This record addresses the following question: at which pressure does the volume per atom of Pt3Sn (Cu3Au type) reach 16.119 Å³, within 0.030 Å³? The answer is determined by calculations with PET-OMat-S in UPET. The search is restricted to the computed settings, namely 0, 2, 4, 6 and 8 GPa.

The search begins at 6 GPa, where the result is 16.242 Å³. As pressure lowers the volume per atom, and the value obtained so far was too high, the search continued with 8 GPa. The result was 16.099 Å³. As the result falls within the tolerance, the search is complete.